Setting the strain along [0001] under uniaxial stress so that TiCrC2 (R-3m) has the required minimum optical phonon frequency

Task: determine the strain along [0001] under uniaxial stress for which the minimum optical phonon frequency of TiCrC2 (R-3m) equals 139.92 cm⁻¹ to within 1.00 cm⁻¹, using PET-OMat-S calculations in UPET 0.3.1. We may carry out runs at -3.6, -2.4, -1.2 and 0 % and at no intermediate or additional settings.

We start at -2.4 % and obtain 153.06 cm⁻¹. Too high, but the direction cannot be judged from one point. A second run at -3.6 % gives 158.97 cm⁻¹. A linear estimate from the last two runs puts the target near +0.3 %. We take the closest setting, 0 %, and obtain 139.47 cm⁻¹. The result agrees with the target of 139.92 cm⁻¹ within the tolerance, so no further runs are needed.